For AlGa2P3 (I-4m2), the biaxial strain in the (001) plane is sought at which the minimum direct gap equals 1.97 eV to within 0.02 eV. The calculations employ r2SCAN+D4 and were run in VASP. Prior to these calculations, the crystal structures had been relaxed with PBEsol. Runs are possible at -1.5, -0.75, 0, +0.75 and +1.5 % and at no other settings.

The initial run was made at 0 % and produced 2.08 eV. To determine the direction of change, given that the value is too high, a second run was made at -1.5 %. It produced 2.16 eV. A straight line through the last two runs reaches the target at about +2.06 %. The nearest available setting is +1.5 %, which gave 1.85 eV. Since the target falls between the values obtained at 0 % and +1.5 %, an intermediate setting, +0.75 %, was chosen next. The result was 1.97 eV. The search is therefore complete, having required four runs in total.